## Searching among crystals of four elements for a given minimum direct gap

Among 16 crystals of four elements, the aim is to find one whose minimum direct gap is 1.914 eV, within 0.100 eV. Each candidate is calculated in turn with PBEsol using Quantum ESPRESSO. The table below lists the mean nearest-neighbour distance of every candidate, taken from earlier calculations.

| candidate | mean nearest-neighbour distance (Å) |
|---|---|
| ZnGa4CdO8 (F-43m) | 2.0025 |
| YSc2AlN4 (C2) | 2.1511 |
| Ge2PbTe2Se (P3m1) | 2.8951 |
| Ba2CuClO2 (R-3m) | 2.2943 |
| ScBiSO2 (I4mm) | 2.3210 |
| LiTaCu2Se4 (P-42m) | 2.4448 |
| MgCdC2O6 (R-3) | 1.4723 |
| SrSc2TiO6 (R32) | 1.9551 |
| SrNbNO2 (P4mm) | 2.0546 |
| Sr2ZnWO6 (P2_1/c) | 2.0555 |
| Ca6SbPN2 (P4/mmm) | 2.5511 |
| La2TiZnO6 (Fm-3m) | 2.0911 |
| Cs2Pb2Br5Cl (Fmm2) | 3.0358 |
| CsRb5Au2Ge8 (Pmm2) | 2.8908 |
| SrCaHf2O6 (P4mm) | 2.1230 |
| CsRbNiF6 (F-43m) | 2.0775 |

The choice is guided by a trend seen in earlier results for crystals of four elements: those with a larger mean nearest-neighbour distance mostly show a smaller minimum direct gap.

The first candidate is Ge2PbTe2Se, with a minimum direct gap of 0.456 eV. Too low, so ScBiSO2 is tried next, with a smaller mean nearest-neighbour distance of 2.3210 Å. Its result is 2.310 eV. Joining the last two results with a straight line points to a mean nearest-neighbour distance of roughly 2.4436 Å. Of those left, LiTaCu2Se4, at 2.4448 Å, is nearest. It gives 1.927 eV. This crystal is the one that was looked for, so the search ends after three runs.